Search over biaxial strain in the (10-10) plane for a target density in AlGa2N3 (P6_3mc)

The task was to find the biaxial strain in the (10-10) plane at which the density of AlGa2N3 (P6_3mc) reached 5.303 g/cm³, within 0.010 g/cm³. This was determined with MACE-MPA-0 calculations in MACE 0.3.16. Runs were possible only at -3, -2, -1 and 0 %.

Run one was done at 0 % and gave 5.077 g/cm³.

The last result was too low. The next setting, −1 %, was chosen on the side indicated by the fact that stretching a crystal usually lowers its density. It gave 5.151 g/cm³.

A straight-line estimate through the last two results gave roughly −3.1 %. Rounded to the nearest available setting, −3 %, this yielded 5.300 g/cm³.

This satisfied the target value, 5.303 g/cm³, within the tolerance. The search was stopped after three runs.